**Required pressure for a target lattice parameter a in NbAsP (Cm)**

Task: find the pressure at which the lattice parameter a of NbAsP (Cm) reaches 9.0257 Å, within 0.0100 Å. Calculations use PET-MAD-S 1.6 in UPET. Runs are possible at 0, 4, 8 and 12 GPa only.

The first run is at 0 GPa. It gives 9.1145 Å.

It is known that pressure usually shortens the lattice parameters. The value is too high, so 4 GPa is the next setting. It gives 9.0287 Å. The target was 9.0257 Å. This result is within the tolerance, so the search stops.